The pressure is sought at which GaAlN2 (Pmn2_1) has a density of 4.642 g/cm³, with a tolerance of 0.009 g/cm³. Calculations with PBE in GPAW 26.7.0 decide the question. The set of permitted settings is restricted to 0, 2, 4 and 6 GPa.

Run 1: at 0 GPa, result 4.532 g/cm³. It is known that pressure raises the density. With the present value too low, the next run uses 4 GPa and gives 4.625 g/cm³. Right direction, insufficient step. Next run at 6 GPa: 4.669 g/cm³. The search ends without a setting within the tolerance. The neighbouring settings 4 GPa and 6 GPa give results on either side of 4.642 g/cm³. The nearest result is that of 4 GPa, 4.625 g/cm³. A straight line between the two results gives the target at approximately 4.8 GPa.